Crystals of space group P4/mmm: selection by shear modulus

Question: which of 11 crystals of space group P4/mmm has a shear modulus of 113.64 GPa, within 3.00 GPa? The shear modulus is calculated with PBEsol in the unnamed plane-wave code, one candidate at a time.

From earlier calculations, the candidates have the following volumes per atom:

```
candidate  volume per atom (Å³)
FePdPt2                    14.2
Cu5Ag                      12.3
Cs2AuPBr6                  30.4
SrTi2PbO6                  11.9
ZrVGe2                     17.7
Mn6AlNiC2                  10.5
TaAl3Ni2                   13.2
SrTi2SnO6                  11.8
TiAlN2                      8.9
CaCuO2                     11.5
SrTi2GeO6                  11.5
```

The choice uses a trend from earlier results for crystals of space group P4/mmm: where the volume per atom is larger, the shear modulus is mostly lower.

Starting with Cu5Ag, the calculation gives 49.54 GPa.

To raise the result, the next crystal has a smaller volume per atom: TiAlN2, 8.9 Å³, giving 197.06 GPa.

Linear estimate from the last two results: volume per atom about 10.8 Å³. The nearest remaining candidate, Mn6AlNiC2 at 10.5 Å³, gives 115.46 GPa.

This crystal meets the target 113.64 GPa, and the search ends.